This experiment searches 9 crystals of space group P-3m1 for a density of 1.0 g/cm³, with a tolerance of 0.2 g/cm³. The density of each candidate is obtained separately with PET-MAD-S 1.6 in UPET. Below is the known mean atomic mass of every candidate.

```
candidate	mean atomic mass (u)
Na2Li	18
Cu3AuSn4	108
ZrCu2P2	56
La2O3	65
Rb2LiRhCl6	49
InAuSn2	137
Pb3Te2Se	159
Zn3P2	52
NbMo3N4	55
```

The choice is guided by earlier results for crystals of space group P-3m1: in most of them, a higher mean atomic mass is accompanied by a higher density.

1. The first candidate is Rb2LiRhCl6, and its density comes out at 3.2 g/cm³.
2. Too high. Moving to a lower mean atomic mass, the search takes Na2Li, whose mean atomic mass is 18 u, and obtains 0.9 g/cm³.

The result matches the target of 1.0 g/cm³, so this crystal is the one looked for, found after two runs.